Among 10 crystals that contain lithium, one with a Debye temperature of 615 K (tolerance 30 K) is sought. Candidates are calculated one by one using LDA in Quantum ESPRESSO 7.5.

Starting point: mean nearest-neighbour distance per candidate, from earlier calculations.

| candidate | structure | mean nearest-neighbour distance (Å) |
|---|---|---|
| LiH | rock salt | 1.9551 |
| LiIn2Ir | Heusler | 2.7563 |
| Li2O | antifluorite | 1.9483 |
| LiAlGe | half-Heusler | 2.5487 |
| LiSrH3 | cubic perovskite | 2.0021 |
| LiMg | CsCl type | 2.9052 |
| Li2S | antifluorite | 2.4112 |
| LiAlSi | half-Heusler | 2.5293 |
| LiCl | rock salt | 2.4823 |
| LiBr | rock salt | 2.6547 |

Among crystals that contain lithium, a larger mean nearest-neighbour distance has mostly gone with a lower Debye temperature in earlier results, and the search uses this to choose the next candidate.

Starting with LiAlGe, the calculated Debye temperature is 503 K.

The value falls short of the target. Next is Li2S, which has a smaller mean nearest-neighbour distance (2.4112 Å). Result: 612 K.

That matches the target of 615 K, so this crystal is the one sought. The search is complete after two runs.